We wish to determine the strain along [111] under uniaxial stress for which Pb4TeSe3 (Pm-3m) has a mean nearest-neighbour distance of 3.083 Å, allowing a tolerance of 0.001 Å. Each trial is a calculation with PBEsol, carried out in GPAW 26.7.0. Runs may be carried out at -3.6, -2.4, -1.2 and 0 %, and at no other settings.

The calculation at 0 %, our starting point, gives 3.091 Å.

We know from physics that stretching a crystal usually moves its atoms apart. With the present value too high, the appropriate next setting is −2.4 %, and the calculation there gives 3.086 Å.

A straight line through the last two runs reaches the target at about −3.8 %. The nearest available setting is −3.6 %, which gives 3.083 Å.

The result therefore meets the target within the tolerance. In total, three runs were needed.